This entry seeks the isotropic strain at which Li2S (antifluorite) has a minimum direct gap of 4.01 eV. A deviation of 0.03 eV is accepted. The runs use PBE in the unnamed code. The permitted settings are -2.5, -1.5, -1, 0, +0.5, +1, +1.5 and +3 %. Runs at other settings are not possible.

Starting at 0 % gives a value of 4.25 eV.
This is too high. One run does not show which way to go. A second run at +1 % gives 4.10 eV.
A straight line through the last two runs reaches the target at about +1.60 %. The nearest available setting is +1.5 %. It gives 4.02 eV.
This is close enough to the target. No further runs are needed.